This section determines which biaxial strain in the (110) plane brings the volume per atom of SrCu2O2 (I4_1/amd) to 14.923 Å³ within 0.008 Å³, using HSE06 in VASP. Calculations are available only at 0, +0.5, +1 and +1.5 %.

The search starts at 0 %, where the result is 14.882 Å³. It is known that stretching a crystal usually gives it more volume. Given a result that is too low, the search continued with +1 %, which gave 14.985 Å³. A straight line through the last two runs reaches the target at about +0.40 %. The nearest available setting is +0.5 %, which gives 14.923 Å³. This lies within the tolerance, and the search ends after three runs.